At which pressure does ZrHfSe2O2 (Pmm2) reach a lattice parameter b of 3.9335 Å, within 0.0050 Å? PBEsol calculations in Quantum ESPRESSO answer this. Runs can be made at 0, 2, 4, 6 and 8 GPa only.

At 0 GPa: 3.9438 Å. Because pressure usually shortens the lattice parameters, a value that is too high calls for 4 GPa. Result: 3.8989 Å. The results at 0 GPa and 4 GPa bracket the target, so 2 GPa is tried next: 3.9209 Å. Neither 0 GPa nor 2 GPa, adjacent settings whose results straddle 3.9335 Å, is within the tolerance. The nearer result is that of 0 GPa, 3.9438 Å, and interpolating between the two gives roughly 0.9 GPa.